Adjusting biaxial strain in the (11-20) plane to obtain a given volume per atom for ZnS (wurtzite)

Aim: the biaxial strain in the (11-20) plane that brings the volume per atom of ZnS (wurtzite) to 20.4 Å³, within 0.1 Å³. Method: PBEsol in SIESTA 5.4.2. The protocol allows runs at -3, -1.5, 0, +1.5 and +3 % and at no other settings.

The first run, at 0 %, gives 19.6 Å³. So far the value is too low. It is known that stretching a crystal usually gives it more volume. I therefore choose +1.5 % as the next setting and obtain 20.0 Å³. The linear estimate from the last two runs is about +3.0 %. The closest setting is +3 %. It gives 20.3 Å³. The result lies within the tolerance. I end the search after three runs.